## Searching among crystals that contain nitrogen for a crystal with a chosen bulk modulus

The aim is to find which of 12 crystals that contain nitrogen has a bulk modulus of 152.4 GPa, within 10.0 GPa, calculating one candidate at a time with PBEsol in the unnamed code. Each candidate's volume per atom, taken from earlier calculations, appears in the following table.

| candidate | structure | volume per atom (Å³) |
|---|---|---|
| ZrHf2Si3N8 | P1 | 11.56 |
| Ti2MoN3 | I4/mmm | 9.48 |
| ZrTi2NbN4 | R3m | 10.22 |
| NbVN2 | P-6 | 9.55 |
| GaIn3Sb3N | Pmm2 | 27.29 |
| Sc2AlN3 | Immm | 10.29 |
| TiInN2 | P4/mmm | 11.09 |
| Zr5HfN6 | P2/m | 11.73 |
| Mg3GaN | Pm-3m | 15.47 |
| ZrHfTi2N4 | Pmmm | 10.59 |
| Ta2VN3 | P-6m2 | 9.94 |
| Zr4As3N | Pm-3m | 17.98 |

Guiding the choice is a rule from earlier results for crystals that contain nitrogen: as volume per atom rises, bulk modulus mostly falls. A first calculation on Ti2MoN3 yields 321.6 GPa. Since the result is above the target, Zr4As3N is chosen next for its larger volume per atom of 17.98 Å³. Its result is 144.0 GPa. Here the result is within the tolerance around the target 152.4 GPa, so this is the crystal sought.